Exercise: the strain along [110] under uniaxial stress that gives C (diamond) a chosen mean nearest-neighbour distance

Find the strain along [110] under uniaxial stress at which C (diamond) has a mean nearest-neighbour distance of 1.5320 Å, within 0.0010 Å. The runs use TM in VASP. Runs are possible only at -2.4, -1.6, -0.8 and 0 %.

A first run at 0 % yields 1.5389 Å.
The value is too high. We know that stretching a crystal usually moves its atoms apart, so -0.8 % is the setting to try, and it yields 1.5319 Å.
This is within the tolerance, and the search stops here, after two runs.